**Matching the volume per atom of ScN (rock salt) to a target through the pressure**

At which pressure does the volume per atom of ScN (rock salt) reach 10.90 Å³, within 0.01 Å³? Calculations with LDA in VASP 6.6.1 answer this. The calculations are limited to 0, 2, 4 and 6 GPa.

First result: 10.81 Å³, at 2 GPa. So far the result is too low, and pressure lowers the volume per atom. The search therefore moves to 0 GPa, with 10.90 Å³. With 10.90 Å³ at 0 GPa, the target of 10.90 Å³ is met after two runs.